For Si7Ge3 (Imm2), the biaxial strain in the (001) plane giving an in-plane stress of 2.45 GPa (within 0.30 GPa) is determined by a series of PBEsol runs in the unnamed code. Calculations are available for -1.6, -0.8, +0.8 and +1.6 % only.

The search is started at -0.8 %, which gives -1.30 GPa.

The result is too low, and more stretching needs more tensile stress. The next setting is therefore +0.8 %, for which 1.23 GPa is obtained.

Linear estimation from the last two results gives about +1.57 %. At +1.6 %, the nearest setting available, 2.39 GPa is obtained.

With this, the tolerance is satisfied. In total, three runs were made.